**Locating a crystal with a specified estimated Vickers hardness among crystals that contain nitrogen**

This workflow searches 11 crystals that contain nitrogen for an estimated Vickers hardness of 4 GPa, accepting results within 1 GPa. Each candidate is calculated in turn with PBEsol in GPAW. Values of volume per atom from earlier calculations are available for all candidates:

| candidate | volume per atom (Å³) |
|---|---|
| Al2InP2N (I-4m2) | 17.68 |
| Al3As2N (I-4m2) | 17.75 |
| Al3InN4 (P-43m) | 11.62 |
| Al3PN2 (I-4m2) | 13.24 |
| Ge3N4 (Fd-3m) | 10.02 |
| AlN (zinc blende) | 10.56 |
| Sn3N4 (I-43d) | 14.56 |
| In2AsN (P-4m2) | 21.04 |
| Sn3N4 (Fd-3m) | 13.12 |
| InAlN2 (P3m1) | 12.90 |
| InN (zinc blende) | 15.44 |

The choice of candidate is guided by earlier results for crystals that contain nitrogen: in these, the volume per atom and estimated Vickers hardness mostly move in opposite directions, so a larger volume per atom points to a lower estimated Vickers hardness.

The search starts with Sn3N4 (Fd-3m). Its estimated Vickers hardness comes out at 15 GPa. Since the value is too high, Al2InP2N is tried next because of its larger volume per atom of 17.68 Å³. Its result is 7 GPa. The result lies above the target. We therefore move to a larger volume per atom and try Al3As2N (17.75 Å³), which gives 7 GPa. As the value exceeds the target, a crystal with a larger volume per atom is chosen next. This is In2AsN, at 21.04 Å³, and the result is 4 GPa. The value is close enough to 4 GPa, so this is the crystal required.